# Selecting one of the crystals that contain indium by its maximum zone-centre phonon frequency without LO shift

The search looks among 10 crystals that contain indium for one with a maximum zone-centre phonon frequency without LO shift of 1185 cm⁻¹, to within 30 cm⁻¹. Candidates are calculated one after the other with PBE in CP2K 2026.2. Earlier calculations provide the mean nearest-neighbour distance for all candidates, shown in the table.

| candidate | structure | mean nearest-neighbour distance (Å) |
|---|---|---|
| InBN2 | R3m | 1.718 |
| InAgO | half-Heusler | 2.570 |
| Y2InPdSi4 | P4/mmm | 2.920 |
| In2TeS | Ima2 | 2.843 |
| Sc2InN3 | Immm | 2.245 |
| AlGaIn2O6 | R3 | 1.980 |
| Sc2InBN4 | P3m1 | 1.920 |
| InAlSb2 | P-4m2 | 2.755 |
| YInO3 | P3m1 | 2.235 |
| AlInCu2 | P2/m | 2.658 |

In earlier results for crystals that contain indium, mean nearest-neighbour distance and maximum zone-centre phonon frequency without LO shift have mostly moved in opposite directions, a larger mean nearest-neighbour distance going with a lower maximum zone-centre phonon frequency without LO shift. This helps decide which candidate to try. The first candidate is Y2InPdSi4, with a maximum zone-centre phonon frequency without LO shift of 290 cm⁻¹. That is too low, so a crystal with a smaller mean nearest-neighbour distance comes next: Sc2InBN4, whose mean nearest-neighbour distance is 1.920 Å. It gives 1189 cm⁻¹. Sc2InBN4 meets the target with 1189 cm⁻¹. The search took two runs.